The task is to pick, from 11 crystals that contain oxygen, one with a minimum optical phonon frequency of 165 cm⁻¹, allowing 5 cm⁻¹ either way. The minimum optical phonon frequency of each candidate is calculated with SG4 in VASP, one at a time.

For each candidate, the volume per atom is known from previous calculations. These values are collected here.

```
candidate                  volume per atom (Å³)
Ba2Cu2O3 (C2/m)                           20.53
Ba2MgO3 (P-3m1)                           16.53
SrSiO3 (cubic perovskite)                  9.76
Ca2MgO3 (P-3m1)                           12.18
ZrSiO4 (I4_1/amd)                         10.90
TiZnO3 (R-3)                              10.27
LaLuO3 (Pnma)                             14.43
AlAgO2 (R-3m)                             10.93
BaZrO3 (cubic perovskite)                 14.62
GeO2 (P3_121)                             13.79
LaAlO3 (R-3c)                             10.75
```

For crystals that contain oxygen, earlier results show that the volume per atom and the minimum optical phonon frequency mostly move in opposite directions, so that a larger volume per atom goes with a lower minimum optical phonon frequency. We used this trend to pick the next candidate.

The first candidate is LaLuO3, and its minimum optical phonon frequency comes out as 70 cm⁻¹.

This is too low, so we next take a crystal with a smaller volume per atom: SrSiO3, whose volume per atom is 9.76 Å³. It gives 246 cm⁻¹.

From a linear estimate based on the last two results, a volume per atom of about 11.91 Å³ should reach the target. The best match left is Ca2MgO3, at 12.18 Å³, which gives 163 cm⁻¹.

This crystal is therefore the one we set out to find, with 165 cm⁻¹ as the target, and no further candidates needed checking.